In3SbAsP (Cm): the biaxial strain in the (001) plane that gives a chosen density

Calculations with PET-MAD-S 1.6 in UPET are used to find the biaxial strain in the (001) plane that brings the density of In3SbAsP (Cm) to 5.258 g/cm³, within 0.006 g/cm³. Calculations can be done at 0, +0.75, +1.5 and +2.25 % and at no other setting.

The search begins at 0 %, with a result of 5.381 g/cm³. It is known that stretching a crystal usually lowers its density. With the current value too high, the search continues at +0.75 %, which yields 5.339 g/cm³. A straight line through the two latest results crosses the target near +2.20 %. The closest available setting is +2.25 %, and it yields 5.260 g/cm³. This is within the tolerance, and the search ends.

The runs discussed so far appear in the table below, in chronological order.

```
strain (%)  density (g/cm³)
0                     5.381
0.75                  5.339
2.25                  5.260
```